Among 12 crystals of space group P4/mmm, I looked for one with a Young's modulus of 57 GPa within 10 GPa, calculating the Young's modulus with r2SCAN in the unnamed plane-wave code for one candidate at a time. From earlier calculations, I compiled the volume per atom of all candidates, as listed below.

| candidate | volume per atom (Å³) |
|---|---|
| Al5AgWMo | 15.27 |
| Ta3Al5 | 16.15 |
| CuIr2W | 13.97 |
| Ti2CuRu | 14.33 |
| SrCaTe2 | 35.21 |
| LaYAl2O6 | 10.42 |
| Ti2TaAl5 | 15.92 |
| TaWGe4 | 15.54 |
| Al4Ni3Ru | 12.15 |
| Y2InCu | 24.13 |
| ZnSnPF | 18.83 |
| TaAl2Ru3 | 14.17 |

The choice of candidates was guided by earlier results for crystals of space group P4/mmm, in which a larger volume per atom was mostly accompanied by a lower Young's modulus.

I started the search with Y2InCu, whose Young's modulus came out as 89 GPa. That is too high. Moving to a larger volume per atom, I calculated SrCaTe2, whose volume per atom is 35.21 Å³, and found 59 GPa. This matches the target of 57 GPa within the tolerance, so the search ended here after two runs.